### A crystal with a target band gap from a set of crystals that contain sodium

Which of 11 crystals that contain sodium has a band gap of 1.933 eV within 0.100 eV is determined by G0W0@PBE calculations in VASP 6.6.1, one candidate at a time. The crystal structures were relaxed beforehand with r2SCAN.

For all candidates, the mean atomic mass is known beforehand:

```
candidate,structure,mean atomic mass (u)
K2NaAsCl6,Fm-3m,38.88
Na3SbSeS3,R3m,45.74
NaTaO3,Amm2,50.39
CsNaYTlCl6,F-43m,66.19
NaTaN2,R-3m,57.99
Na3VSe4,I-43m,54.47
Na2SrGeS4,I-42m,41.81
NaAuBr2,R-3m,94.94
Na2LaYO4,C2/m,42.22
NaBiS2,R-3m,74.02
Rb2NaRhF6,Fm-3m,41.08
```

The choice is guided by earlier results for crystals that contain sodium: where the mean atomic mass is higher, the band gap is mostly smaller. The search begins with Na2SrGeS4, at 4.255 eV. Too high, so we move to a higher mean atomic mass: NaTaN2, with 57.99 u, gives 1.990 eV. With the target of 1.933 eV met within tolerance, this crystal ends the search. In total, two runs were made.